The question is at which strain along [110] under uniaxial stress the volume per atom of TiCdCu2Te4 (I-42m) reaches 28.811 Å³, within 0.008 Å³. I answered it with PBEsol calculations in CP2K. The choice is limited to -1, -0.5, 0, +0.5 and +1 %, so any answer has to be one of those.

At -1 % the result is 28.658 Å³. At this point the result is too low. The physics helps here: stretching a crystal usually gives it more volume. So -0.5 % is the sensible next step, and it returns 28.698 Å³.

From the last two results, a straight line hits the target at roughly +0.91 %. The nearest setting, +1 %, gives 28.812 Å³. This is within tolerance. The answer is +1 %, giving 28.812 Å³, found after three runs.